Calculations with PBE in FLEUR were used to find, among 9 crystals of space group P3m1, one whose minimum direct gap is 3.1 eV, within 0.1 eV. One candidate was calculated at a time. Structural relaxation had been carried out beforehand with LDA.

Below, each candidate is given with its mean atomic mass, which was known in advance.

| candidate | mean atomic mass (u) |
|---|---|
| Zn5CdTe6 | 100.41 |
| ScAl4GaN6 | 25.55 |
| Al3GaIn2N6 | 38.70 |
| Al2InN3 | 35.13 |
| YScO3 | 36.37 |
| GaAlN2 | 31.18 |
| Al2GaP3 | 36.10 |
| YAl4GaN6 | 29.22 |
| AlGa2As3 | 65.20 |

Earlier results for crystals of space group P3m1 show that those with a higher mean atomic mass mostly have a smaller minimum direct gap, and this was used to guide the choice of candidates.

1. The first calculation was done for Al3GaIn2N6 and gave a minimum direct gap of 2.4 eV.
2. Too low, so the search moved to a lower mean atomic mass, choosing YAl4GaN6 at 29.22 u. It gave 2.7 eV.
3. To bring the result up, ScAl4GaN6 was taken next, as its mean atomic mass of 25.55 u is lower. It gave 3.1 eV.

The target of 3.1 eV is met within the tolerance, so this crystal is the one that was sought.